**Finding a crystal with a given maximum zone-centre phonon frequency without LO shift among crystals of space group Amm2**

The aim was to find, among 12 crystals of space group Amm2, one whose maximum zone-centre phonon frequency without LO shift is 195.3 cm⁻¹ to within 10.0 cm⁻¹, calculating candidates one after another with MACE-MPA-0 in MACE 0.3.16.

Earlier calculations give the mean nearest-neighbour distance of each candidate, listed below.

```
candidate    mean nearest-neighbour distance (Å)
NaLaRu2O6                                   2.10
Ni2AuSn                                     2.67
TiPbSe3                                     2.51
TaMoSi2Ge2                                  2.67
TaW2N3                                      2.18
LiCu3O8                                     1.77
Sc3Ta3Al2N2                                 2.30
Ta2NbCN2                                    2.11
W2MoN3                                      2.16
Zn3AlInPt3                                  2.61
NiPtGe                                      2.41
Ti3NiPd2Ge3                                 2.50
```

For crystals of space group Amm2, earlier results show a lower maximum zone-centre phonon frequency without LO shift mostly where the mean nearest-neighbour distance is larger, so this trend guides the search.

A first calculation for LiCu3O8 yields a maximum zone-centre phonon frequency without LO shift of 777.0 cm⁻¹. Too high, so a larger mean nearest-neighbour distance was needed next. Zn3AlInPt3, with a mean nearest-neighbour distance of 2.61 Å, yields 319.4 cm⁻¹. The result exceeds the target, so the next choice was Ni2AuSn, with its larger mean nearest-neighbour distance of 2.67 Å. It gives 192.5 cm⁻¹. The target, 195.3 cm⁻¹, is thus matched within the tolerance, and the search ends with this crystal after three runs.